Among 14 crystals of space group R-3m that contain nitrogen, we seek one with a maximum zone-centre phonon frequency without LO shift of 595 cm⁻¹ ± 10 cm⁻¹, computing candidates in turn with PBEsol using the unnamed plane-wave code.

Each candidate's mean nearest-neighbour distance, taken from earlier calculations, is listed in the table.

\begin{tabular}{lr}
\hline
candidate & mean nearest-neighbour distance (Å) \\
\hline
Sc3InN4 & 2.243 \\
Sc4AlN5 & 2.186 \\
MgGeN2 & 2.079 \\
Ce2AsN & 2.631 \\
ScVN2 & 2.097 \\
Ti3Nb2N5 & 2.127 \\
Sc2GaIn2N5 & 2.236 \\
Ge5SnN8 & 1.945 \\
YZrN2 & 2.314 \\
Y4InN5 & 2.401 \\
Sr2N & 2.576 \\
Sc3N2 & 2.183 \\
Ca2N & 2.401 \\
Sc2AlInN4 & 2.188 \\
\hline
\end{tabular}

Earlier results show that crystals of space group R-3m that contain nitrogen with a larger mean nearest-neighbour distance mostly have a lower maximum zone-centre phonon frequency without LO shift. The selection follows this trend.

The calculation begins with Sc3N2 and yields 529 cm⁻¹.

Since the value lies below the target, we turn to ScVN2, whose mean nearest-neighbour distance is smaller at 2.097 Å. It gives 652 cm⁻¹.

Linear estimation suggests a mean nearest-neighbour distance of about 2.137 Å. Among those left, Ti3Nb2N5 (2.127 Å) is closest, with a result of 601 cm⁻¹.

This is the crystal sought, found after three runs.